We want a mean nearest-neighbour distance of 3.2583 Å for CsPbBr3 (cubic perovskite), within 0.0100 Å. The setting to change is the share of Pb replaced by Cd. All runs are PET-OMat-S calculations in UPET. The choice is limited to 0, 25, 50, 75 and 100 %. A run at a setting in between is not possible.

We begin with 25 % and obtain 3.1605 Å. The value is too low. We do not yet know the direction, so a second run is made at 50 %. The result is 3.0865 Å.

The last step went the wrong way. So we go to the other side, to 0 %. It gives 3.2519 Å. That is within the tolerance, so the search stops here.